# Search for the pressure that gives HfSi2GeO8 (Pmmm) the wanted lattice parameter b

At which pressure does the lattice parameter b of HfSi2GeO8 (Pmmm) reach 6.289 Å, within 0.008 Å? This was determined with PBEsol calculations in GPAW. At 0, 5, 10 and 20 GPa, and at no other setting, runs could be performed.

Starting at 0 GPa, the calculation yields 6.336 Å. So far the result is too high, and pressure usually shortens the lattice parameters. The search therefore moves to 5 GPa, where the value is 6.287 Å. The result meets the target of 6.289 Å within the tolerance, which ends the search. Between the runs, interpolation gives about 4.80 GPa as the setting for exactly 6.289 Å.